Search over biaxial strain in the (0001) plane for the band gap of InAlN2 (R-3m)

At which biaxial strain in the (0001) plane does InAlN2 (R-3m) have a band gap of 1.865 eV, within 0.010 eV? To be answered by WC calculations in Quantum ESPRESSO 7.5. Runs are available only at -0.5, 0, +0.5 and +1 %.

At +1 %: 1.708 eV. Result of the first run is below the target. That run already sat at the limit of the range, so the search can only move one way. +0.5 % gives 1.787 eV. Estimate by straight line: +0.01 %. Next run at 0 %: 1.863 eV. That meets the tolerance. No further runs needed.